**Finding a target surface energy among films with (11-20) faces**

The target is a surface energy of 0.807 J/m², with a tolerance of 0.030 J/m², among 9 films with (11-20) faces. Each candidate is calculated separately with MACE-MPA-0+D3(BJ) in MACE.

Here is the mean nearest-neighbour distance of each candidate, taken from earlier calculations:

```
candidate         crystal structure    film  mean nearest-neighbour distance (Å)
In4AsP3(11-20)                  R3m  10.5 Å                                2.542
LiNbO3(11-20)                   R-3   5.2 Å                                1.911
SrMg2CO(11-20)                 P3m1   3.7 Å                                2.130
HfC(11-20)                   P6_3mc   5.7 Å                                2.133
GaInS3(11-20)                   R3c   6.4 Å                                2.321
AsP(11-20)                      R3m   5.4 Å                                2.288
Mg2ZnCdO4(11-20)               P3m1   8.3 Å                                1.975
MgZnTe2(11-20)                  R3m   4.4 Å                                2.633
InP(11-20)                 wurtzite   6.3 Å                                2.531
```

Among films with (11-20) faces, a larger mean nearest-neighbour distance has mostly gone with a lower surface energy in earlier results, so the next candidate is chosen accordingly. The search begins with SrMg2CO(11-20), which gives 1.022 J/m². To bring the value down, the next candidate has a larger mean nearest-neighbour distance: AsP(11-20) (2.288 Å). The result is 0.815 J/m². The value is acceptably close to 0.807 J/m², which makes this crystal the answer.